Search over pressure for a prescribed minimum optical phonon frequency of NiSi3P4 (I-42m)

Target: minimum optical phonon frequency of NiSi3P4 (I-42m) equal to 143.5 cm⁻¹, tolerance 0.5 cm⁻¹. Variable: pressure. Method: r2SCAN. Program: VASP 6.6.1. Runs are available only at the following settings: 0, 2, 4 and 6 GPa.

Run 1, at 0 GPa: 149.6 cm⁻¹.

The first run used a setting at one end of the available range and gave a value above the target. Only settings on one side remain. The next run uses 4 GPa and gives 143.3 cm⁻¹.

This is within the tolerance, and the search ends.